I wanted to find the pressure at which HfTaN2 (P-6m2) had a lattice parameter c of 5.5113 Å, to within 0.0020 Å, and ran PBEsol calculations in VASP to find it. The calculations could only be run at 0, 2, 4, 6 and 8 GPa.

I started at 2 GPa, which gave 5.4996 Å. Since pressure usually shortens the lattice parameters and the current value was too low, the next run went to 0 GPa. That run gave 5.5108 Å. With that run inside the tolerance, the search was complete after two runs.